The search is for a crystal among 10 single layers that contain sulfur whose minimum direct gap is 1.576 eV within 0.050 eV. Calculations with r2SCAN+D3(BJ) in VASP are done for one candidate at a time. Earlier calculations provide mean nearest-neighbour distance for all candidates, as summarised below.

| candidate | mean nearest-neighbour distance (Å) |
|---|---|
| Ga2In2Se3S | 2.5090 |
| Ga2In2SeS3 | 2.3876 |
| ZrHfSe3S | 2.6088 |
| W3Se2S4 | 2.4323 |
| WMoS4 | 2.4023 |
| W3MoSeS7 | 2.4131 |
| HfSn2SeS5 | 2.5633 |
| TiSn2Se3S3 | 2.5282 |
| Mo4Se7S | 2.4840 |
| W2MoSeS5 | 2.4144 |

The choice was guided by a trend seen in earlier results for single layers that contain sulfur: a larger mean nearest-neighbour distance mostly comes with a smaller minimum direct gap. For Ga2In2SeS3, taken as the first candidate, 2.486 eV is obtained. As the result is above the target, TiSn2Se3S3 was chosen next for its larger mean nearest-neighbour distance (2.5282 Å). This gives 0.865 eV. From a straight line through the two most recent results, a mean nearest-neighbour distance of about 2.4665 Å is expected to meet the target. Mo4Se7S, with 2.4840 Å, is nearest among those left and yields 1.587 eV. This crystal is thus the one that was sought, found after three runs.